Here the question is at what number of layers the work function of NbSe2 (R3m) comes to 5.580 eV within 0.004 eV, and it is answered by PBE+D3(BJ) calculations run in GPAW 26.7.0. Only the settings 1, 2, 3 and 4 layers were accessible in the calculations.

Starting at 3 layers, the calculation yields 5.573 eV. A second run at 1 layer is needed, since the first value lies below the target and says nothing about the direction. It returns 5.499 eV. Reversing direction after the last step, the calculation at 4 layers gives 5.582 eV. That is close enough to 5.580 eV, and the search concludes after three runs.